# Matching a target effective electron mass within a set of crystals of four elements

We search 10 crystals of four elements for one with an effective electron mass of 0.8 mₑ to within 0.1 mₑ, running r2SCAN calculations in the unnamed plane-wave code one candidate at a time. Earlier calculations give the minimum direct gap of each candidate, listed below.

```
candidate,structure,minimum direct gap (eV)
Mg2GeSnO6,C2/m,3.20
HfSiGe2O8,Pm,2.52
SiGeSnN4,P2_1/m,2.28
MgIn4HgS8,F-43m,1.54
Ca2CdSe2F2,P-4m2,2.54
Zr2HfSnO8,I-42m,4.52
BaSrZr2O6,Pmm2,4.09
SnPb3Te2Se2,R3m,0.65
Ga4SbAs2P,Cm,0.38
Li2NbBiO6,R-3,2.19
```

Among crystals of four elements, a larger minimum direct gap has mostly gone with a larger effective electron mass in earlier results, which helps us decide what to try.

For MgIn4HgS8, the first candidate, we obtain 0.1 mₑ. Too low. We move to Zr2HfSnO8, whose minimum direct gap is larger at 4.52 eV, and get 0.8 mₑ. This is close enough, so the search ends with this crystal after two runs.